**Matching a target minimum direct gap within a set of crystals that contain strontium**

Which of 10 crystals that contain strontium has a minimum direct gap of 1.7 eV, within 0.1 eV? The minimum direct gap is calculated with optB88-vdW in SIESTA for one candidate at a time.

Earlier calculations give the following values of formation energy for the candidates.

| candidate | formation energy (eV/atom) |
|---|---|
| Sr2ScNbO6 (Fm-3m) | −3.54 |
| Sr2NbGaO6 (Fm-3m) | −3.05 |
| NaSrP (half-Heusler) | −0.96 |
| SrC2 (I4/mmm) | −0.20 |
| BaSrHf2O6 (Fm-3m) | −3.79 |
| NaSrSb (half-Heusler) | −0.91 |
| Sr3As2 (Fdd2) | −1.25 |
| SrO (zinc blende) | −3.00 |
| NaSrAs (half-Heusler) | −1.01 |
| SrTiO3 (cubic perovskite) | −3.64 |

Guide for the choice: in earlier results on crystals that contain strontium, those with a higher formation energy mostly had a smaller minimum direct gap.

NaSrP is calculated first: 1.9 eV.

A candidate with a higher formation energy should bring the value down. The next one is NaSrSb, whose formation energy is −0.91 eV/atom, and it gives 1.7 eV.

This crystal satisfies the search for 1.7 eV. Total: two runs.